Among 13 crystals of four elements, one is sought whose effective electron mass equals 0.939 mₑ, to within 0.050 mₑ. Candidates are calculated one after another with LDA, using GPAW 26.7.0. The calculations rest on crystal structures obtained beforehand by relaxation with PBE.

Earlier calculations provide the minimum direct gap of each candidate, as listed in the following table.

```
candidate          minimum direct gap (eV)
BaZn4Pb7S12 (Pm)                     1.430
Cd2PbSe2S (I-4m2)                    0.881
Li8TiGeO8 (Amm2)                     4.348
MgMoPb2O6 (I4/m)                     1.921
Hf2TiSiO8 (Cmm2)                     2.017
SiGeSn2O8 (Cmmm)                     1.007
MgPbTeSe (P3m1)                      1.756
SiGe2PbO8 (P2)                       0.801
Al4Sb2AsP (P-42m)                    0.558
CaHgGeSe3 (P-6)                      1.296
ZnIn4CdO8 (F-43m)                    0.904
SrHfAl2O6 (P-3m1)                    2.716
Li2NbBiO6 (R-3)                      1.538
```

For crystals of four elements, the minimum direct gap and the effective electron mass have been found to rise together in most cases, which informs the selection of the next candidate. The search begins with SrHfAl2O6, for which the calculation gives 1.346 mₑ. This result is too high, so a crystal with a smaller minimum direct gap is taken next: MgMoPb2O6, whose minimum direct gap is 1.921 eV. It gives 0.974 mₑ. Accordingly, this is the crystal sought, and no further candidates need to be examined.